A wanted minimum direct gap for W2Mo2Se7S (P3m1) by adjusting the biaxial strain in the (0001) plane

At which biaxial strain in the (0001) plane does the minimum direct gap of W2Mo2Se7S (P3m1) reach 0.88 eV, within 0.01 eV? Runs with PBE+D3(BJ) in GPAW 26.7.0 answer this. The available settings are -2.4, -1.6, -0.8 and 0 %. No other setting can be run.

The search begins at 0 %, with a result of 0.79 eV. The opening run, at the extreme setting, gave a value below the target. That leaves settings on a single side, and -0.8 % came next, with a result of 0.88 eV. Since the result is within the tolerance, the search ends.